The question is which of 12 crystals that contain cadmium reaches an effective electron mass of 0.30 mₑ, with a tolerance of 0.01 mₑ. PBE calculations in VASP 6.6.1 test one candidate at a time. The following values of band gap for the candidates come from earlier calculations.

| candidate | band gap (eV) |
|---|---|
| Cd3SeS2 (Cm) | 0.82 |
| MgZnCdHgSe4 (Pm) | 0.53 |
| ZnCdTeSe (Pmm2) | 0.46 |
| Mg3Cd3Te5Se (P3m1) | 1.16 |
| Cd2TeS (P-4m2) | 0.45 |
| Cd5TeSe2S2 (I-4m2) | 0.42 |
| Zn3CdTe2Se2 (P-4m2) | 0.69 |
| ZnCd2Se3 (I-4m2) | 0.60 |
| MgZn6CdS8 (P-42m) | 1.95 |
| MgZn6CdO8 (Imm2) | 0.86 |
| Mg4CdO5 (Immm) | 2.21 |
| MnCd5Te4Se2 (Cm) | 0.45 |

For crystals that contain cadmium, earlier results show that the effective electron mass is mostly larger when the band gap is larger, so the next candidate is chosen with that in mind.

MgZnCdHgSe4 comes first. Its effective electron mass is 0.07 mₑ. That is too low, so a crystal with a larger band gap comes next: Mg4CdO5, with 2.21 eV. It gives 0.31 mₑ. This crystal is the one that was looked for, so the search ends here.